For Co2SiGe (P2_1), we look for the biaxial strain in the (001) plane at which the in-plane stress comes to -3.710 GPa, allowing a deviation of 0.400 GPa. Each run uses PBEsol in GPAW. Calculations are available only at the following settings: -1, -0.5, +0.5 and +1 %.

To start, we try +1 %, which gives 3.451 GPa. Recall that more stretching needs more tensile stress. The value so far being too high, the next run takes -0.5 %, and the result is -1.824 GPa. A straight line through the last two runs reaches the target at about -1.04 %. The nearest available setting is -1 %, which gives -3.749 GPa. That value lies close enough to the target of -3.710 GPa, and the search stops after three runs.